At which biaxial strain in the (001) plane does the maximum zone-centre phonon frequency without LO shift of Na2CaOF2 (P4/mmm) come to 386.70 cm⁻¹, to within 0.60 cm⁻¹? This question is addressed through PBEsol calculations carried out in Quantum ESPRESSO 7.5. It should be noted that results can be obtained only at -1, -0.5, 0, +0.5 and +1 %.

The initial run was made at 0 % and produced 390.21 cm⁻¹. To determine the direction of change, given that the value is too high, a second run was made at -0.5 %. It produced 387.00 cm⁻¹. This lies within the tolerance of the target, and the search is concluded after two runs.